This section finds the biaxial strain in its plane that gives Cu2WSe2S2 (single layer) a mean nearest-neighbour distance of 2.3105 Å, within 0.0005 Å. All runs used PBE as implemented in GPAW 26.7.0. Only -1.6, -0.8, 0, +0.8 and +1.6 % are available as settings for the runs.

The first run, at +0.8 %, gives 2.3076 Å.

The current result is too low. Because stretching a crystal usually moves its atoms apart, the search moved to +1.6 %, which gave 2.3102 Å. This meets the target within the tolerance. The search required two runs.